Suppose we need ZrRu (CsCl type) with a density of 9.42 g/cm³, within 0.02 g/cm³. Which pressure achieves this? Calculations with PET-OMat-S in UPET will tell. Calculations are available only at the following settings: 0, 2, 4, 6 and 8 GPa.

To start, we try 0 GPa, which gives 9.13 g/cm³. The value so far is too low. Because pressure raises the density, the next setting should lie on the side this indicates, so we try 2 GPa. It gives 9.23 g/cm³. The linear estimate from the last two runs is about 5.8 GPa. Taking the nearest setting, 6 GPa, we find 9.42 g/cm³. Here the result meets the target within the tolerance, and the search is complete after three runs.

Below, the runs just described are set out in the order they were performed.

<table>
<tr><th>pressure (GPa)</th><th>density (g/cm³)</th></tr>
<tr><td>0</td><td>9.13</td></tr>
<tr><td>2</td><td>9.23</td></tr>
<tr><td>6</td><td>9.42</td></tr>
</table>